The pressure that gives CaS (rock salt) a chosen band gap

The task is to find a pressure for CaS (rock salt). At that pressure, the band gap should be 2.161 eV, within 0.006 eV. Calculations with PBEsol in VASP answer this. The settings at which a calculation may be performed are restricted to 0, 1, 2 and 3 GPa.

A first calculation at 3 GPa gives 2.038 eV. An end setting was tried first, and the value was too low. The remaining settings all lie on one side of it. Next comes 2 GPa, which gives 2.078 eV.

A linear estimate puts the target near −0.1 GPa. The nearest setting available is 0 GPa. There the result is 2.160 eV. The target is 2.161 eV, and this is within the tolerance. We stop here.